We want to find the pressure at which WMoO6 (P2_1/m) has a lattice parameter c of 6.5744 Å, give or take 0.0070 Å. To find it, we run SevenNet-0 calculations in SevenNet 0.13.0. The available settings are limited to 0, 4, 8 and 12 GPa.

Starting at 0 GPa, the result is 6.7153 Å. Our current value is too high, and pressure usually shortens the lattice parameters. The search therefore moves to 4 GPa, which gives 6.6582 Å. The last two runs, joined by a straight line, put the target at roughly 9.9 GPa. At 8 GPa, the closest setting to that, the result is 6.6127 Å. From a straight line through the previous two runs, the estimate is about 11.4 GPa. The next run is at 12 GPa, as near to it as we can get, giving 6.5738 Å. The result is close enough to the target, so we are done after four runs.